### Which pressure gives AlGaIn2S6 (P-6m2) the minimum direct gap we want?

The task is to find the pressure at which AlGaIn2S6 (P-6m2) has a minimum direct gap of 1.136 eV, within 0.007 eV. I use HSE06@PBE in GPAW for the calculations. For the structures themselves I relied on a prior relaxation with PBE. I can only run the calculations at 0, 0.5, 1 and 1.5 GPa, so the answer must be picked from these settings.

I start at 0 GPa and get 1.036 eV. Because the first setting was already the last one available in its direction, a value that is too low leaves me with one side to search. I pick 0.5 GPa and obtain 1.084 eV. The linear estimate from the last two runs is about 1.04 GPa. I use 1 GPa, the nearest available setting, which gives 1.131 eV. That is close enough to 1.136 eV, and the search ends.